The task is to find the pressure at which the band gap of BaTiO3 (R3m) reaches 4.120 eV, to within 0.020 eV. Calculations with GLLB-SC in GPAW 26.7.0 are used to answer it. The crystal structures were relaxed beforehand with PBEsol. Runs are limited to 0, 4, 8 and 16 GPa, and no intermediate settings are available.

We began at 0 GPa, which gives 4.306 eV. Because the first setting was at the edge of the range and its value was too high, the remaining settings all lie in one direction. 8 GPa follows and returns 3.960 eV. On a linear estimate the target lies at roughly 4.3 GPa, so the next run was at 4 GPa. It gives 4.125 eV. This meets the target of 4.120 eV within tolerance. The search is complete after three runs.